Goal: find the strain along [1-100] under uniaxial stress at which the volume per atom of BN (P6_3/mmc) reaches 9.260 Å³, within 0.010 Å³. Calculations with GFN1-xTB in tblite answer this. Runs are possible only at -1, 0, +1 and +2 %.

Starting at 0 %: 9.190 Å³.

Stretching a crystal usually gives it more volume. With the current value too low, that points to +1 %, which gives 9.255 Å³.

Target reached within the tolerance after two runs, so no further runs are needed.